# Searching among crystals that contain tin for a given product of resistivity and mean free path

Candidates from a set of 10 crystals that contain tin are calculated in turn, with PBE in GPAW, until one has a product of resistivity and mean free path within 0.200 ×10⁻¹⁶ Ω m² of 9.090 ×10⁻¹⁶ Ω m². Earlier calculations provide the following volume per atom for the candidates.

```
candidate,volume per atom (Å³)
SnPb (P4/mmm),29.864
Li2AgSn (Heusler),17.483
PtSn2 (fluorite),23.345
Ni2AgSn (Heusler),14.789
LiMgSn (half-Heusler),22.165
Co2AgSn (Heusler),14.687
MgCuSn (half-Heusler),20.273
MgAuSn (half-Heusler),22.929
LiPd2Sn (Heusler),16.019
AuSn3 (Cu3Au type),24.979
```

The choice is guided by earlier results for crystals that contain tin. In these, a larger volume per atom mostly accompanies a larger product of resistivity and mean free path.

The first candidate is MgAuSn. Its product of resistivity and mean free path comes out as 12.597 ×10⁻¹⁶ Ω m². The value lies above the target. Next comes Ni2AgSn, which has a smaller volume per atom, namely 14.789 Å³, and gives 7.695 ×10⁻¹⁶ Ω m². A straight line through the two most recent points reaches the target at a volume per atom of roughly 17.105 Å³. The nearest candidate left is Li2AgSn, at 17.483 Å³, and its result is 10.436 ×10⁻¹⁶ Ω m². Joining the last two results by a straight line gives a volume per atom of about 16.160 Å³ for the target. LiPd2Sn, whose volume per atom is 16.019 Å³, is the nearest remaining choice and gives 8.458 ×10⁻¹⁶ Ω m². No crystal was found. The volume per atom sought lies between 16.019 Å³ and 17.483 Å³, according to the results obtained and the rule that directed the search. There is no untried candidate within these bounds. Of the crystals computed in four runs, LiPd2Sn came closest, with 8.458 ×10⁻¹⁶ Ω m².